This search asks which thickness of a film with (11-20) faces gives Li2HCl (R-3m) an ionisation energy of 5.225 eV, with a tolerance of 0.020 eV. The answer comes from a series of calculations with PBEsol in the unnamed plane-wave code. Only 5, 8.3, 11.6 and 15 Å are available as settings for the runs, and any answer must be chosen from among them.

At 15 Å, the starting point of the search, the result is 5.449 eV.

Since the first run sat at the edge of the available settings and its value was too high, all remaining candidates lie on one side. Of these, 8.3 Å comes next, and it gives 5.231 eV. This is close enough to 5.225 eV to count as a match, so no further runs are needed. In total we made two runs.